At which biaxial strain in the (001) plane does TaCuS3 (Pnma) attain a minimum direct gap of 0.25 eV, within 0.01 eV? The question was addressed by a series of PBEsol calculations in VASP. No settings other than -1, 0, +1 and +2 % are accessible in the calculations.

The search was started at 0 %, where a value of 0.34 eV was obtained.

A value above the target was obtained, and one run alone gives no direction, so +1 % was tried next, with the result 0.44 eV.

From a straight line through the last two points, the target is expected at approximately −0.9 %, so the nearest available setting, −1 %, was used next, giving 0.25 eV.

This is within the tolerance of the target, and the search was ended after three runs.

For reference, the runs described above are tabulated below in order of execution.

```
strain (%)  minimum direct gap (eV)
0                              0.34
1                              0.44
−1                             0.25
```